At which pressure does the lattice parameter c of H2C4SN (P2_1/c) reach 6.55 Å, within 0.04 Å? rVV10 calculations in the unnamed plane-wave code answer this. The answer is limited to the computed settings, which are 0, 2, 4 and 6 GPa.

Starting at 4 GPa, the run gives 6.47 Å.

The current result is too low, and pressure usually shortens the lattice parameters. The search therefore moves to 2 GPa. This gives 6.66 Å.

Settings 2 GPa and 4 GPa are adjacent and their results enclose the target of 6.55 Å. Neither lies within the tolerance, so the search ends without a match. The nearest result is 6.47 Å, from 4 GPa. Interpolating linearly gives about 3.2 GPa.